This search asks which of 11 crystals that contain gallium reaches an effective electron mass of 0.23 mₑ, within 0.01 mₑ. We use MS2 in GPAW and calculate one candidate at a time. Keep in mind that a different method, PBE, was used to relax the crystal structures before these calculations were done.

For each candidate, the band gap is known from previous calculations. These values are collected here.

| candidate | band gap (eV) |
|---|---|
| LiGaS2 (I-42d) | 3.34 |
| AlGaAg2Te4 (I-4) | 0.87 |
| GaCuAsCl (I2_12_12_1) | 0.35 |
| ScAl2GaN4 (Cm) | 3.08 |
| Ga4In4As3P5 (Cm) | 0.70 |
| GaAlAs2 (P3m1) | 1.23 |
| GaIn3S6 (R3) | 0.66 |
| Ga4As3P (Amm2) | 0.91 |
| Ga2Ge2O7 (Fd-3m) | 0.84 |
| AlGa6As5P2 (Cm) | 1.22 |
| Ga8As7P (Pm) | 0.76 |

Earlier results for crystals that contain gallium show that those with a larger band gap mostly have a larger effective electron mass. We used this to guide our choice of candidates.

First we calculate Ga8As7P, which gives 0.05 mₑ. Since we are below the target, we look for a larger band gap. For ScAl2GaN4 it is 3.08 eV, and the result is 0.27 mₑ. This is too high, so we next take a crystal with a smaller band gap: AlGa6As5P2, whose band gap is 1.22 eV. It gives 0.08 mₑ. The result is below the target. Following the rule of thumb, we turn to a larger band gap and try GaAlAs2 (1.23 eV), which gives 0.09 mₑ. In all, four runs were made. Read together with the rule behind the search, their results put the band gap of the wanted crystal between 1.23 eV and 3.08 eV. No remaining candidate has a band gap in that range, so the search ends without a result. The closest was ScAl2GaN4, at 0.27 mₑ.